Screening crystals that contain vanadium for elastic constant C44

Among 9 crystals that contain vanadium, the one sought has an elastic constant C44 of 41.2 GPa, allowing 5.0 GPa. Its elastic constant C44 is obtained candidate by candidate with PET-OMat-S in UPET. From earlier calculations, the formation energy of every candidate is already known:

| candidate | structure | formation energy (eV/atom) |
|---|---|---|
| V5MoN6 | P-6m2 | -1.102 |
| V3MoC2 | P-3m1 | -0.428 |
| SrVAs2 | I4/mmm | -0.682 |
| HfVSiC | P4/mmm | 0.159 |
| VCrN2 | P4/mmm | -0.735 |
| VWSi | P-62m | -0.277 |
| Zr3VC4 | Pm-3m | -0.674 |
| TiVCrN3 | P-3m1 | -1.085 |
| VCoRuSi6 | P3m1 | -0.267 |

Earlier results for crystals that contain vanadium show that those with a higher formation energy mostly have a lower elastic constant C44. This guides the choice among the candidates.

Starting with VWSi gives 93.1 GPa. Too high a value calls for a higher formation energy. The candidate HfVSiC, with 0.159 eV/atom, is calculated next and gives 43.6 GPa. This is the crystal the search was looking for, found after two runs.